### Finding the biaxial strain in the (0001) plane that gives WSe2 (P6_3/mmc) the wanted minimum direct gap

The aim here is to find the biaxial strain in the (0001) plane at which WSe2 (P6_3/mmc) has a minimum direct gap of 1.08 eV, within 0.02 eV. The calculations use PBE+D3(BJ) in VASP 6.6.1. Runs exist for 0, +1.5, +3 and +4.5 % and for no other settings.

At 0 %, the first result is 1.56 eV. An extreme setting was tried first. The value there is too high. Only one direction is left open. Setting +1.5 % is run next. It yields 1.38 eV.

A linear estimate from the last two runs points to about +4.0 %. We use +4.5 %, the closest setting available, and get 1.09 eV. It is within the tolerance, so the search is done after three runs.